Selection by change in volume per atom from point defects in crystals that contain oxygen

Which of 10 point defects in crystals that contain oxygen has a change in volume per atom of 0.84 %, within 0.20 %? Change in volume per atom is calculated for one candidate at a time with r2SCAN in the unnamed code. The table lists the distance to the site's neighbours of every candidate, taken from earlier calculations.

| candidate | crystal structure | defect | mean distance to neighbours (Å) |
|---|---|---|---|
| SrSnO3 | Imma | V-doped, cell of 30 atoms | 1.960 |
| Zn3CdO4 | P3m1 | F-doped, cell of 48 atoms | 2.204 |
| Zn2SiSnO6 | R3 | Ag-doped, cell of 40 atoms | 2.152 |
| GeNi2O4 | spinel | P-doped, cell of 56 atoms | 2.137 |
| MgZnO2 | R-3m | F-doped, cell of 28 atoms | 2.255 |
| ScTaO4 | C2/c | La-doped, cell of 24 atoms | 2.429 |
| BaTiO3 | P4mm | 25% Sr | 2.805 |
| LiNbO3 | R-3 | S-doped, cell of 40 atoms | 2.400 |
| Cu2O | Pn-3m | H-doped, cell of 24 atoms | 1.609 |
| In2O3 | R-3c | Fe-doped, cell of 40 atoms | 2.087 |

Trend used for selection, valid for point defects in crystals that contain oxygen: a larger distance to the site's neighbours usually goes with a larger change in volume per atom, according to earlier results. The first candidate is P-doped GeNi2O4. Its change in volume per atom is 2.19 %. Too high. Next candidate with a smaller distance to the site's neighbours: V-doped SrSnO3 (1.960 Å), result −2.13 %. A straight line through the last two results puts the target at a distance to the site's neighbours of about 2.082 Å. Of the candidates left, Fe-doped In2O3 comes nearest, at 2.087 Å, and it gives −1.27 %. The search ended without a match. Based on the results so far and the rule that guided the search, the wanted crystal should have a distance to the site's neighbours between 2.087 Å and 2.137 Å. None of the untried candidates lies in that range. The closest result was that of P-doped GeNi2O4, at 2.19 %.